For TaNbN (Cm), the share of Nb replaced by V is sought at which its volume per atom comes to 12.67 Å³, within 0.08 Å³, by means of MACE-MPA-0 calculations performed with MACE. Calculations are available only at 0, 33.3, 66.7 and 100 %, so the answer can be given only in terms of these settings.

The search begins at 100 %, where the calculation yields 12.16 Å³. The opening run used a setting at the limit of the range, and its value turned out to be too low. This left only one side of the range open, so the search moved on to 66.7 %, where the value was 12.69 Å³. This lies within the tolerance of the target, and the search therefore ends here.